At which biaxial strain in the (0001) plane would the minimum direct gap of Al2GaP2N (P3m1) come to 0.42 eV, within 0.01 eV? We answered this with rSCAN runs in GPAW. Before these calculations, the crystal structures were relaxed with r2SCAN. The available runs covered -2.25, -1.5, -0.75 and 0 % and no other settings.

We started at 0 %, which gave 0.58 eV. Because the first run, at an extreme setting, already gave a value that was too high, the search could only move in one direction. -1.5 % came next and gave 0.47 eV. A straight line through the last two runs reached the target at about -2.18 %. The nearest available setting was -2.25 %, which gave 0.42 eV. That result lay close enough to the target of 0.42 eV, so no further runs were made.